Finding the share of Ge replaced by Sn at which Fe2SiGe (P-6m2) reaches a target density

The question: at which share of Ge replaced by Sn does the density of Fe2SiGe (P-6m2) reach 6.45 g/cm³, within 0.03 g/cm³? We answer it with PET-OMat-S calculations in UPET 0.3.1. Runs are possible only at 0, 33.3, 66.7 and 100 %.

The search begins at 33.3 %, where the value is 6.70 g/cm³.

The value is too high. We do not yet know the direction, so we try 0 %. This gives 6.45 g/cm³. That is close enough to 6.45 g/cm³. We stop here.